# The Young's modulus of crystals of four elements: a screening

Calculations with PET-MAD-S 1.6 in UPET 0.3.1, one candidate at a time, should find which of 11 crystals of four elements has a Young's modulus of 359.2 GPa within 10.0 GPa.

The following table collects the mean nearest-neighbour distance of the candidates, as earlier calculations give it.

```
candidate            mean nearest-neighbour distance (Å)
Ga2InSbP2 (P3m1)                                    2.47
AlGa2SbP2 (P3m1)                                    2.41
Na2InBr2Cl (P3m1)                                   2.97
SrCa3Zn2As4 (Amm2)                                  2.55
Mg2Hg3Te4Se (Imm2)                                  2.75
Ta2NbV2C5 (Cm)                                      2.13
Hf2TaCN2 (Pm)                                       2.22
Cs4SnPb3I12 (Im-3m)                                 3.41
Pb5Te2Se2S (R3m)                                    3.11
AlGa2In3P6 (Cm)                                     2.41
MgPb2SeS2 (P3m1)                                    2.84
```

The choice follows a trend from earlier results for crystals of four elements: those with a larger mean nearest-neighbour distance mostly have a lower Young's modulus.

1. A first calculation for Pb5Te2Se2S yields 57.9 GPa.
2. Too low, so we pick a crystal with a smaller mean nearest-neighbour distance, namely Ta2NbV2C5 at 2.13 Å. It yields 360.2 GPa.

The search ends with Ta2NbV2C5, whose value of 360.2 GPa meets the target. In total it needs two runs.